Selection of crystals of space group P3m1 by minimum direct gap

Among 12 crystals of space group P3m1, one is sought whose minimum direct gap lies within 0.09 eV of 0.58 eV. Candidates are calculated one after the other, using TPSS in VASP 6.6.1. All calculations start from structures that had been relaxed with PBE. The table below gives the known mean atomic mass of every candidate.

| candidate | mean atomic mass (u) |
|---|---|
| Zn2TeSe | 84 |
| Cd3Te2Se | 112 |
| HfSi3C4 | 39 |
| Mg2PCl | 29 |
| SiGe | 50 |
| Al3InB2N6 | 25 |
| GaAlN2 | 31 |
| AlGaIn2N4 | 48 |
| BeCdHgTe3 | 117 |
| Al3GaB2N6 | 21 |
| Al4As3P | 45 |
| Cd4SeS3 | 78 |

Earlier results for crystals of space group P3m1 show that a higher mean atomic mass mostly goes with a smaller minimum direct gap. This guides the choice of candidates. GaAlN2 is calculated first. It gives 2.64 eV. Above the target. The search turns to Cd3Te2Se, whose mean atomic mass is 112 u, a higher value. Its result is 0.45 eV. Below the target. The search turns to Zn2TeSe, whose mean atomic mass is 84 u, a lower value. Its result is 0.63 eV. The search ends with this crystal, after three runs. Its result is within the tolerance.